The question is which of 11 crystals that contain tin has a maximum zone-centre phonon frequency without LO shift of 686 cm⁻¹ to within 20 cm⁻¹. The maximum zone-centre phonon frequency without LO shift is obtained candidate by candidate from MACE-MPA-0 calculations in MACE 0.3.16. We begin from the volumes per atom obtained in earlier calculations, shown for each candidate in the table that follows.

```
candidate   structure  volume per atom (Å³)
Nd2HgSnO6      P4/mmm                14.809
GeSnS2         P4/mmm                22.723
Ca3HfSnO7        I4mm                13.993
Ti2SnPbO6        P4mm                14.563
Sc2SnPbO6          R3                13.485
ZnIn2SnO6          R3                12.507
SiGeSn2Se8       Pmmm                26.008
Li4Mg2SiSn       Cmm2                17.635
La2TiSnO6         R-3                14.756
Ag3Pd3Sn2        Pmm2                17.790
MgZnSnO4         Pmma                12.034
```

Within crystals that contain tin, those with a larger volume per atom have in earlier results mostly shown a lower maximum zone-centre phonon frequency without LO shift, so the volume per atom serves as a guide when choosing among the candidates. Beginning with ZnIn2SnO6, we find a maximum zone-centre phonon frequency without LO shift of 595 cm⁻¹. The value is too low. A smaller volume per atom should help, so we take MgZnSnO4, whose volume per atom is 12.034 Å³, and obtain 682 cm⁻¹. The search is thus finished after two runs, since this crystal is the one we set out to find.